Which share of Bi replaced by Sn brings the lattice parameter a of BaMg2Bi2 (P-3m1) to 4.8623 Å? We accept results within 0.0030 Å. Each run is done with VASP at the r2SCAN level. The list of possible settings is fixed: 0, 8.33, 16.67 and 25 %. Runs at other settings are not possible.

We start at 0 %. The result is 4.8768 Å.

The opening run used one end of the settings. Its value is above what we want. Only the settings on one side can help now. With 16.67 %, the result is 4.8552 Å.

The last two runs suggest, by a straight line, a setting of about 11.2 %. The closest we can use is 8.33 %. It gives 4.8719 Å.

No setting reaches the target of 4.8623 Å. The results for 8.33 % and 16.67 % lie on either side of it. Neither is within the tolerance. The closest is 16.67 %, with 4.8552 Å. A straight line between the two results reaches the target at about 13.1 %.

All runs from this page are collected here. They appear in the order they were made.

| share replaced (%) | a (Å) |
|---|---|
| 0 | 4.8768 |
| 16.67 | 4.8552 |
| 8.33 | 4.8719 |